### Finding the biaxial strain in the (0001) plane that gives InGaZnO4 (R3m) a chosen mean nearest-neighbour distance

For InGaZnO4 (R3m), the biaxial strain in the (0001) plane is to be found at which the mean nearest-neighbour distance comes to 2.0225 Å ± 0.0009 Å. Each setting is calculated with PBE in SIESTA 5.4.2. Within this protocol, a run can be made at each of -1.2, 0, +1.2 and +2.4 %, and at no setting outside this list.

At 0 %, the starting point, the calculation gives 2.0198 Å. The present result is too low, and stretching a crystal usually moves its atoms apart. This points to +2.4 % as the next setting. There the value comes out at 2.0246 Å. From the last two results a linear estimate of +1.3 % follows. The nearest available setting to this is +1.2 %, which gives 2.0242 Å. No available setting meets the target. The neighbouring settings 0 % and +1.2 % give results on either side of 2.0225 Å, yet both fall outside the tolerance. Of the two, +1.2 % comes closest at 2.0242 Å, and linear interpolation places the target at about +0.7 %.